The band gap of SiGeO4 (I4_1md) should come to 3.01 eV, within 0.03 eV. Runs with PBEsol in the unnamed plane-wave code search for the biaxial strain in the (001) plane that gives it. Settings are limited to -3, -1.5, 0, +1.5 and +3 %.

Starting at +3 % gives 2.74 eV. The opening run took the outermost setting and fell short of the target. This leaves a single direction open. Moving to 0 % gives 3.02 eV. The target, 3.01 eV, is reached within tolerance, so the search ends here after two runs.